The aim is to identify, among 13 crystals of three elements, a crystal whose refractive index is 2.181 to within 0.050. Candidates are calculated one after another with PBE using the unnamed plane-wave code.

The table below lists, for each candidate, the band gap obtained in earlier calculations.

```
candidate	band gap (eV)
BaLiF3 (cubic perovskite)	6.670
Ag4BrCl3 (Pm-3m)	0.702
PbTiO3 (cubic perovskite)	1.655
SrMgCl4 (Cmc2_1)	4.898
NaGe2N3 (Cmc2_1)	2.284
Hf5GeN8 (Pm)	1.262
HfSnO4 (I4_1/amd)	2.446
SrSb2O6 (P-31m)	2.802
ScBN2 (P3m1)	2.165
SnSiO4 (I-4)	3.200
SrPbCl4 (R-3m)	4.148
Rb2PtF6 (P-3m1)	2.609
SrMgF4 (Cmc2_1)	6.698
```

For crystals of three elements, earlier results indicate that band gap and refractive index mostly move in opposite directions. Candidates with a larger band gap are therefore expected to have a lower refractive index.

Calculated first, Rb2PtF6 has a refractive index of 1.526.

Since the result is below target, Ag4BrCl3 is chosen for its smaller band gap of 0.702 eV. It gives 2.282.

The straight line through the two most recent results reaches the target at a band gap of about 0.957 eV. Hf5GeN8, whose band gap of 1.262 eV is nearest, yields 2.565.

For Hf5GeN8, the value departed from the target against expectation, which indicates that the band gap is not the only relevant factor. To bring the result down, a crystal with a larger band gap is chosen, namely HfSnO4 at 2.446 eV, and it yields 2.214.

The search is complete: HfSnO4 reaches 2.214, within the tolerance.